Runs with HSE06@PBE in GPAW are used to find the biaxial strain in the (001) plane at which Al4N3F3 (C2) has a band gap of 4.391 eV, to within 0.010 eV. The geometries were taken from an earlier relaxation with PBE. Calculations are available only at the following settings: -2, -1, 0, +1 and +2 %.

The first run, at 0 %, gives 4.277 eV.
The value is too low. As a single run gives no direction, a second is made at -1 %, giving 4.341 eV.
On a straight line through the two latest runs, the target falls at about -1.8 %. At -2 %, the nearest setting, the value is 4.389 eV.
This is within the tolerance, and the search ends after three runs.